Calculations with PET-OMat-S in UPET 0.3.1 were used to establish at which pressure the isotopically pure lattice thermal conductivity at 300 K of SiGe (zinc blende) comes to 162.28 W/(m K), with a tolerance of 0.30 W/(m K). Of all conceivable settings, runs are possible only at 0, 0.5, 1, 1.5 and 2 GPa.

The first run, at 0 GPa, gave 158.07 W/(m K). A value that was too low was obtained with the first run, which used an extreme setting. Settings on one side only are left to be tried. 1 GPa was run next and yielded 161.01 W/(m K). A linear estimate from the last two results places the target near 1.43 GPa. The closest available setting is 1.5 GPa, which gave 162.12 W/(m K). With this result inside the tolerance, the search was concluded after three runs.